We look for a crystal with an estimated Vickers hardness of 4.2 GPa within 0.1 GPa among 13 crystals that contain aluminium. Each candidate gets its own MACE-MPA-0 calculation in MACE. The table below lists the formation energy for each candidate, taken from earlier calculations.

| candidate | formation energy (eV/atom) |
|---|---|
| AlGa3Sb3As (R3m) | -0.1958 |
| Al4Ga2As5P (Cm) | -0.4556 |
| AlGaInSb2As (C2) | -0.1914 |
| AlIn4As3P2 (R3m) | -0.2768 |
| AlGa3SbAs3 (Cm) | -0.3166 |
| Al5B2As5P2 (R3m) | -0.2074 |
| Al4SbAs3 (P-43m) | -0.3796 |
| Al3In2As3P2 (Cm) | -0.4077 |
| Al4AsP3 (Cm) | -0.5953 |
| Al3GaIn4P8 (P3m1) | -0.3778 |
| AlIn2Sb3 (I-4m2) | -0.1277 |
| Al7As3P4 (R3m) | -0.5613 |
| Al2In6Sb5As3 (C2) | -0.1761 |

Earlier results for crystals that contain aluminium show that those with a higher formation energy mostly have a lower estimated Vickers hardness. We use this to guide the choice. The first candidate is Al4Ga2As5P, and its estimated Vickers hardness comes out as 5.2 GPa. That is too high, so we take a crystal with a higher formation energy: AlGa3SbAs3, with -0.3166 eV/atom. It gives 4.4 GPa. A linear estimate from the last two results suggests a formation energy of roughly -0.2818 eV/atom. The closest remaining candidate is AlIn4As3P2 (-0.2768 eV/atom), which yields 3.8 GPa. The search uses three runs in total. Its results and its guiding rule narrow the formation energy down to the range between -0.3166 eV/atom and -0.2768 eV/atom. The list of untried candidates contains nothing in that range, so we end the search with AlGa3SbAs3 as the closest case, at 4.4 GPa.